Pressure as a control on the mean nearest-neighbour distance of Zn6AgAu (R-3m)

We ask at which pressure the mean nearest-neighbour distance of Zn6AgAu (R-3m) reaches 2.686 Å, within 0.003 Å, and answer with PBE calculations in VASP 6.6.1. Runs are available at 0, 2.5, 5 and 7.5 GPa and at no other setting.

We start at 0 GPa and obtain 2.709 Å. With the value too high, the study turns to the side that the physics favours, because pressure usually brings the atoms closer together. It runs 5 GPa and obtains 2.667 Å. From the last two runs, a linear estimate puts the target at about 2.7 GPa. The run at 2.5 GPa, the nearest available setting, returns 2.687 Å. The result lies within the tolerance, which ends the search after three runs.